For ZrS2 (single layer), we look for the strain along a shortest lattice vector under uniaxial stress at which the mean nearest-neighbour distance comes to 2.5584 Å within 0.0005 Å. All runs use PET-MAD-S 1.6+D3(BJ) and are done in UPET. Runs can be done at 0, +1, +2 and +4 %, but not at any setting in between or beyond.

We start at 0 % and get 2.5677 Å. Starting at one end of the range gave a value above what we want. From here the search can only go one way, so we try +1 %. The result is 2.5663 Å.

Still short of the target in the same direction, we continue to +4 %, which gives 2.5581 Å. This lies within the tolerance, and we stop here after three runs. Exactly 2.5584 Å would correspond to about +3.89 %, interpolating between the runs.

The runs discussed so far are summarised below in the order they were done.

| strain (%) | mean nearest-neighbour distance (Å) |
|---|---|
| 0 | 2.5677 |
| 1 | 2.5663 |
| 4 | 2.5581 |